## Crystals that contain selenium screened for a target minimum direct gap

Among 11 crystals that contain selenium, which one has a minimum direct gap of 3.73 eV, within 0.10 eV? To answer this, we calculate the minimum direct gap with G0W0@PBE in VASP, one candidate after another. Each structure had first been relaxed with a different method, PBE. The table gives the mean atomic mass of each candidate. These values are known in advance.

```
candidate,mean atomic mass (u)
MgCd2Te2Se (P3m1),97.22
GaInTl2Se4 (I-42m),113.65
CaSe (rock salt),59.52
Zn2TeSe (P-4m2),84.33
SiSe2 (I-42d),62.01
MgSe (zinc blende),51.64
MgSe (rock salt),51.64
ZnPbSeS (P3m1),95.90
Mg2SeS (P3m1),39.91
CdPbTeSe (P3m1),131.55
Ca2Zn2SeS3 (P3m1),48.26
```

We draw on earlier results for crystals that contain selenium. In these, a higher mean atomic mass usually comes with a smaller minimum direct gap. The search is guided accordingly. The search starts with ZnPbSeS, which gives 2.22 eV. The value is too low. A lower mean atomic mass is called for, so CaSe comes next (59.52 u). The result is 4.52 eV. Drawing a straight line through the last two points, we expect the target at a mean atomic mass of roughly 72.02 u. We take SiSe2 (62.01 u), the nearest remaining. The result is 3.72 eV. With this result the target is met. The search ends here.